### Finding the pressure that gives La3Al2FeO9 (P4/mmm) its wanted lattice parameter a

We ask at which pressure the lattice parameter a of La3Al2FeO9 (P4/mmm) reaches 3.7964 Å, within 0.0040 Å, and answer this with calculations using PET-OMat-S in UPET 0.3.1. We restrict the runs to 0, 4, 8 and 12 GPa, and no intermediate settings are computed.

A first run at 0 GPa returns 3.8256 Å. The current result is too high, and pressure usually shortens the lattice parameters. The next run therefore uses 4 GPa and yields 3.7975 Å. This meets the target of 3.7964 Å within the tolerance, so no further runs are needed.